# Searching among crystals that contain oxygen for a given shear modulus

Which of 12 crystals that contain oxygen has a shear modulus of 60.3 GPa, within 2.0 GPa? The shear modulus is calculated with PBEsol+D3 in SIESTA, one candidate at a time. Earlier calculations give the formation energy for every candidate. The values are as follows.

```
candidate  structure  formation energy (eV/atom)
KBiO3            R-3                       -1.24
Ca6Si2SO        C2/m                       -1.38
Mg3H4O5        P-3m1                       -2.14
LiInO2          R-3m                       -1.92
ZnO        rock salt                       -1.55
MgGaInO4         R3m                       -2.16
ZnIn2SnO6         R3                       -1.70
Mg2Zn3O5         R3m                       -2.02
NaClO3        P2_1/m                       -0.94
AlGaIn2O6      P-6m2                       -2.14
K2BiSbO6          R3                       -1.44
MgSn3O4         Amm2                       -1.62
```

Among crystals that contain oxygen, a higher formation energy has mostly gone with a lower shear modulus in earlier results. The choice of candidates follows this.

NaClO3 is calculated first and gives a shear modulus of 16.8 GPa.

The value lies below the target. Next comes ZnIn2SnO6, which has a lower formation energy, namely -1.70 eV/atom, and gives 61.2 GPa.

This crystal is the one sought, and the search ends.